**Reaching a target band gap in Li2HCl (R-3m) by adjusting the strain along [1-100] under uniaxial stress**

The question here is at which strain along [1-100] under uniaxial stress the band gap of Li2HCl (R-3m) reaches 3.93 eV, within 0.02 eV. We answer it with rev-vdW-DF2 calculations in CP2K 2026.2. The available settings are limited to 0, +1, +2 and +3 %.

Starting at 0 %, the result is 4.16 eV.

The first run already used a setting at one end of the range, and its result came out too high. That leaves only the settings on one side, so the next run uses +2 %, which gives 3.93 eV. The result is close enough to the target, so we are done after two runs.